We look for a crystal among 13 crystals of space group P4mm whose mean nearest-neighbour distance is 2.060 Å, to within 0.020 Å. Each candidate is calculated in turn with PBE+D3(BJ), using VASP. Known values of the mean atomic mass for the candidates are collected in this table.

| candidate | mean atomic mass (u) |
|---|---|
| KNbSb2O6 | 47 |
| LiNbSb2O6 | 44 |
| NaNbSb2O6 | 46 |
| Zn2CdSn3O6 | 58 |
| PrBiSe2Cl2 | 96 |
| Li2Be2SeC | 20 |
| AgPO2 | 43 |
| Fe4AsPCl2 | 50 |
| CdCu2Sn3O6 | 58 |
| GaCuCl2F2 | 40 |
| MgZnSn2O4 | 49 |
| Bi2IBrO2 | 109 |
| In2IBrO2 | 78 |

Earlier results for crystals of space group P4mm show that those with a higher mean atomic mass mostly have a larger mean nearest-neighbour distance. This guides the choice of the next candidate.

A first calculation, for Bi2IBrO2, yields 2.656 Å. Since the value is too high, the next candidate is CdCu2Sn3O6, with a lower mean atomic mass of 58 u. Its result is 2.108 Å. That is above the target, so we choose Fe4AsPCl2, whose mean atomic mass of 50 u is lower. It gives 2.361 Å. The result for Fe4AsPCl2 moved away from the target, against the rule of thumb. The mean atomic mass is evidently not all that counts, and the search continues. To bring the value down, we go to a lower mean atomic mass. The candidate Li2Be2SeC, at 20 u, gives 2.078 Å. This crystal is the one sought, and the search ends with four runs in total.